Runs with PBEsol in GPAW are made on 10 films that contain fluorine, one candidate at a time, to find one with an ionisation energy of 8.7 eV to within 0.2 eV. Values of band gap already calculated for the candidates:

```
candidate       crystal structure                    film  band gap (eV)
SrF2(001)                    Pnma                  11.1 Å           6.22
Na4H3F(110)                P4/mmm                   9.5 Å           3.42
LuF3(0001)                  P-3c1                   6.8 Å           6.76
Al4N3F3(100)                   C2                  12.2 Å           1.61
LaVN2F2(110)                 Imma                  10.7 Å           1.47
Zn3Hg2F10(001)                  –  8 Å, Hg at the surface           2.18
CsReN2F2(001)                C2/c                  12.2 Å           1.60
SrZnNF(100)                P4/nmm                   3.7 Å           0.96
ZnPbPF(100)                P4/nmm                   5.9 Å           0.76
SrCdSbF(100)               P4/nmm                   8.9 Å           0.54
```

Previous results suggest that, for films that contain fluorine, the ionisation energy is mostly higher where the band gap is larger. Candidates are picked with this in mind.

The first candidate is ZnPbPF(100), and its ionisation energy comes out as 4.8 eV. Since that is too low, SrF2(001) is run next for its larger band gap (6.22 eV). It gives 7.3 eV. Too low. Moving to a larger band gap, we try LuF3(0001) (6.76 eV), which gives 8.8 eV. That matches the target of 8.7 eV. Search closed after three runs.